This page records a search for the share of Sr replaced by Ca that brings the density of Sr (fcc) to 2.69 g/cm³ (tolerance 0.05 g/cm³), using PBE in VASP. I have 0, 37.5, 62.5, 75 and 100 % to choose from when setting up runs, and nothing in between.

I began with 62.5 % and got 2.06 g/cm³.
That is too low, and one run does not show which way to go, so I tried 0 %. It gives 2.66 g/cm³.
This lies within the tolerance, which ends the search after two runs.